# Matching a set shear modulus within crystals of space group P-3m1

Which of these 16 crystals of space group P-3m1 has a shear modulus of 103.7 GPa, within 5.0 GPa? We find out by calculating one candidate after another with PET-MAD-S 1.6 in UPET 0.3.1.

Here is the mean nearest-neighbour distance of each candidate, known from earlier calculations:

```
candidate	mean nearest-neighbour distance (Å)
GaIn2AsP2	2.6863
ZrMoN2	2.2332
Zr2HfN3	2.2663
Al2CdCu	2.5035
Sc2GaN3	2.1875
La2CdPd4Pb	2.8815
TiMoN2	2.1407
V3WAs4	2.4944
ZnPtSn2	2.6675
SrCaCu2P2	2.5941
Ba2Ag2BiSb	3.1122
SiSn5	2.7240
Ge3Se2S	2.7724
ZnSn2Te3	3.0398
HfMoN2	2.2360
Sc2AlRu3	2.6545
```

Earlier results for crystals of space group P-3m1 show that those with a larger mean nearest-neighbour distance mostly have a lower shear modulus. That guides the choice here.

We start with La2CdPd4Pb, which gives 25.4 GPa.

The value falls short. A smaller mean nearest-neighbour distance should help, so V3WAs4, at 2.4944 Å. It gives 102.9 GPa.

This crystal meets the condition, and the search ends here.